The target is a band gap of 0.624 eV, with a tolerance of 0.040 eV, among 11 crystals of space group R3m that contain selenium. Each candidate is calculated in turn with PBEsol in GPAW. All structures were first relaxed with PBE, and these relaxed structures were used here.

Already available for all candidates is the mean atomic mass, given in this table.

```
candidate	mean atomic mass (u)
MgPbSeS	85.63
HgPbSeS	129.71
MgCd4Se5	86.88
Rb3KSeS4	55.86
VCu3SeS3	52.09
SnPbTeSe	133.12
InAuSeS	105.71
Zn3Hg2Se2S3	85.14
CdPbSe2	119.39
CdHgTeSe	129.89
Zn3Be2Te3Se2	75.49
```

The choice of candidates follows a pattern seen in earlier results for crystals of space group R3m that contain selenium: a higher mean atomic mass mostly comes with a smaller band gap. The search begins with CdHgTeSe, which gives 0.000 eV. With the result too low, MgCd4Se5 follows, having a lower mean atomic mass of 86.88 u. It gives 0.609 eV. The search ends here, since this crystal meets the target of 0.624 eV.